The question is which strain along [100] under uniaxial stress brings the volume per atom of GaAlP2 (P-4m2) to 20.87 Å³, within 0.01 Å³. Calculations with CHGNet 0.3.0 in the chgnet package answer it. Runs are available only at -1.5, -0.75, 0, +0.75 and +1.5 %.

Starting at 0 %, the calculation gives 20.90 Å³. The last result was too high. Given that stretching a crystal usually gives it more volume, -0.75 % is chosen next. It yields 20.87 Å³. This is within tolerance. The search ends.